## Lattice parameter c of IrMoSiGe (Pmm2) as a function of pressure

For IrMoSiGe (Pmm2), the pressure is sought that gives a lattice parameter c of 12.83 Å to within 0.01 Å. Each setting is evaluated with r2SCAN in VASP 6.6.1. Because the runs were restricted to 0, 3, 6 and 9 GPa, intermediate settings are not considered here.

For the first run, at 0 GPa, the value obtained is 12.93 Å. It is known that pressure usually shortens the lattice parameters. With the current value too high, the search therefore continues at 6 GPa, where the result is 12.83 Å. This lies within the tolerance, and the search ends.